Using VASP with PBEsol, candidates among 11 crystals that contain aluminium are calculated one by one until one has a formation energy of -0.578 eV/atom, within 0.020 eV/atom. Listed here: volume per atom for every candidate, taken from earlier calculations.

```
candidate       structure  volume per atom (Å³)
EuAl3Ga             I-4m2                 20.29
AlGa2P3             I-4m2                 20.23
Al2Ga3InSb3As3         P1                 26.62
ScAl2              P6/mmm                 17.98
AlCu3                Pmmn                 11.98
YTiAl2O6               R3                 10.21
Ti2Al8NiCu         P4/mmm                 17.99
Al2Mo           CdI2 type                 14.86
V2AlC            P6_3/mmc                 11.71
LiTiAlPd            F-43m                 14.12
AlIn2Sb2P              Cm                 29.38
```

For crystals that contain aluminium, earlier results link a larger volume per atom with a higher formation energy in most cases. Candidates are picked with this in mind.

First candidate: Ti2Al8NiCu, with a formation energy of -0.045 eV/atom. The result is above target. Next comes LiTiAlPd, whose volume per atom is smaller at 14.12 Å³, and it gives -0.593 eV/atom. Match found. The search ends with this crystal.